Which of 11 crystals that contain praseodymium has a volume per atom of 17.3 Å³, within 0.3 Å³? The volume per atom is calculated for one candidate at a time, with PBEsol in the unnamed code.

The mean atomic mass is already known for every candidate:

```
candidate         structure  mean atomic mass (u)
Pr2SeO2               P-3m1                 78.56
PrVO3      cubic perovskite                 47.97
PrBC                   I4mm                 54.58
PrGa3Pt               I-4m2                109.03
Pr2TiZnO6             Fm-3m                 49.11
KPrH2                 P-3m1                 45.51
PrBi2IO4             P4/mmm                 93.72
PrBi2BrO4            P4/mmm                 87.85
PrBi2ClO4            P4/mmm                 82.29
Pr2TiMnO6             Fm-3m                 48.06
PrFeAsO              P4/nmm                 71.92
```

Among crystals that contain praseodymium, a higher mean atomic mass mostly goes with a larger volume per atom. This is known from earlier results. The search uses it to pick candidates.

The search starts with PrFeAsO, which gives 15.3 Å³. The value is too low, so the search moves to a higher mean atomic mass. PrBi2ClO4 has 82.29 u, and its result is 16.8 Å³. By a straight line through the last two points, the target lies at a mean atomic mass of about 85.75 u. The next pick is PrBi2BrO4 (87.85 u), which gives 17.4 Å³. The target was 17.3 Å³. This crystal meets it. No further candidates are needed.